Which of these 12 crystals of space group Pm-3m that contain nitrogen has a shear modulus of 172.65 GPa, within 6.00 GPa? I calculated the shear modulus one candidate at a time with PBE in CP2K.

From earlier calculations, the formation energy of each candidate is already known:

| candidate | formation energy (eV/atom) |
|---|---|
| Ca3GeN | −0.72 |
| Hf4C3N | −1.34 |
| ZrHf3N4 | −1.87 |
| Al3RhN | −0.48 |
| RhRu3N | 0.29 |
| Ti3TlN | −0.77 |
| Sc3HfN4 | −2.06 |
| TiGa3N4 | −0.33 |
| Hf3TiN4 | −1.87 |
| Sc3InN | −1.17 |
| Ti4C3N | −1.17 |
| Hf3InN4 | −1.21 |

Among crystals of space group Pm-3m that contain nitrogen, a higher formation energy has mostly gone with a lower shear modulus in earlier results, so the search uses that as a guide. First candidate: Sc3InN. Its shear modulus comes out at 80.08 GPa. That's too low, so next is a crystal with a lower formation energy: Sc3HfN4, at −2.06 eV/atom. It gives 173.74 GPa. So this crystal is the one, and no further candidates need checking.